Which biaxial strain in the (001) plane puts the volume per atom of MoGe2 (I4/mmm) at 15.575 Å³, allowing 0.010 Å³ either way? Runs with CHGNet 0.3.0 in the chgnet package provide the answer. The calculations could be run only at -0.5, 0, +0.5 and +1 %.

At 0 %, the first calculation yields 15.476 Å³. The result is too low. Basic physics says that stretching a crystal usually gives it more volume. This makes +0.5 % the sensible next setting. It returns 15.545 Å³.

The value moved toward the target but did not reach it. The next run, at +1 %, goes further. It gives 15.603 Å³. No setting hits the target. The results for +0.5 % and +1 %, two neighbouring settings, bracket 15.575 Å³. Both miss by more than the tolerance. The nearest is +1 %, which gives 15.603 Å³. Drawing a straight line between the two results puts the target at roughly +0.76 %.